In this search, the setting that changes is the share of Ga replaced by In, and the goal is a lattice parameter b of 3.28 Å for GaAlN2 (Cm), within 0.01 Å. All runs use SevenNet-l3i5+D3(BJ) in SevenNet 0.13.0. The calculations can only be carried out at a fixed set of settings, namely 0, 25, 50, 75 and 100 %.

The first run, at 50 %, gives 3.24 Å. Since the result lies below the target and one run says nothing about the trend, a second run follows at 0 %. The result is 3.15 Å. Drawing a straight line through the two most recent results points to about 72 %. We take the closest setting, 75 %, and get 3.28 Å. With this, the target of 3.28 Å is met within the tolerance, and no further runs are needed.